Using UPET and PET-OMat-S, we sought the pressure at which the mean nearest-neighbour distance of Au3Pd3Sn2 (Pmm2) comes to 2.8252 Å, with a tolerance of 0.0030 Å. The calculations are limited to 0, 4, 8 and 12 GPa.

A first calculation at 0 GPa yields 2.8653 Å.

Because pressure usually brings the atoms closer together, a result that is too high points to 8 GPa. That run gives 2.8240 Å.

This lies close enough to the target of 2.8252 Å, and the search is complete after two runs.

Exactly 2.8252 Å would follow at roughly 7.77 GPa, interpolated between runs.